Aim: find among 14 crystals that contain niobium one whose maximum zone-centre phonon frequency without LO shift is 615.49 cm⁻¹, within 20.00 cm⁻¹. Candidates are run one by one with PET-MAD-S 1.6 in UPET 0.3.1.

For each candidate, the bulk modulus from previous calculations is listed below.

```
candidate           bulk modulus (GPa)
Ta2Nb2CN3 (Cm)                   274.9
NbV2Mo2C5 (I4/mmm)               261.4
NbCu5 (P6_322)                   155.4
Nb3Mo5 (C2/m)                    155.3
NbSiC (P4/nmm)                   197.7
Hf3Ti2NbN6 (Amm2)                232.2
TaNb3As2P2 (Pmm2)                162.7
Nb8AsP7 (C2)                     168.2
Ta5NbC6 (P-3m1)                  248.7
NbMoTe3 (P2_1/m)                  59.3
Hf2Nb2C3N (R3m)                  249.1
Zr4HfNbN6 (Cm)                   216.1
Zr2Nb2C3N (R-3m)                 235.6
NbAl6W (P4/mmm)                  135.1
```

As a guide: in earlier results for crystals that contain niobium, a higher bulk modulus usually came with a higher maximum zone-centre phonon frequency without LO shift.

We begin with Nb8AsP7. Its maximum zone-centre phonon frequency without LO shift is calculated as 368.44 cm⁻¹.

Since that is too low, Zr2Nb2C3N is run next for its higher bulk modulus (235.6 GPa). It gives 636.58 cm⁻¹.

Linear estimate from the last two results: a bulk modulus of about 230.3 GPa. The closest remaining candidate is Hf3Ti2NbN6, at 232.2 GPa, which gives 628.05 cm⁻¹.

That is the one. Three runs in all.